I look among 13 crystals that contain titanium for one with a density of states near the Fermi level of 1.04 states/eV per atom within 0.04 states/eV per atom, calculating each candidate in turn with PBE in ABINIT.

I list below the volume per atom of each candidate, as known from earlier calculations.

```
candidate    structure  volume per atom (Å³)
Ti2ZnN2           P4mm                 15.20
Ti2C              R-3m                 13.28
TiS        zinc blende                 20.49
Ti2Ge             R-3m                 18.34
TiTa3C4         P4/mmm                 10.99
TiNb         CsCl type                 17.46
TiPt              Pmma                 15.69
TiInCN          P4/mmm                 11.92
TiGa2Ag        Heusler                 16.78
Ti3Pt            Pm-3n                 16.07
TiS          NiAs type                 14.86
TiAl             P-3m1                 16.93
Ti4ZnGaC2        P-6m2                 13.89
```

In earlier results for crystals that contain titanium, the density of states near the Fermi level mostly rises with the volume per atom, so a larger volume per atom points to a higher density of states near the Fermi level. I picked candidates on that basis. Starting with Ti2C, I obtain a density of states near the Fermi level of 0.64 states/eV per atom. The last result falls short, so I turn to Ti2ZnN2, whose volume per atom of 15.20 Å³ is larger. This gives 0.51 states/eV per atom. Contrary to the rule of thumb, Ti2ZnN2 took the value further from the target. The volume per atom clearly does not decide everything, and I go on. To bring the value up, I pick TiNb, with a larger volume per atom (17.46 Å³), and get 2.04 states/eV per atom. The last two results, joined by a straight line, suggest a volume per atom of about 15.98 Å³. I take Ti3Pt (16.07 Å³) as the nearest candidate left and get 1.25 states/eV per atom. From a straight line through the last two points, the target should lie at a volume per atom of about 15.70 Å³. Among the remaining crystals, TiPt at 15.69 Å³ is closest. It gives 1.01 states/eV per atom. This crystal meets the target of 1.04 states/eV per atom, which ends the search.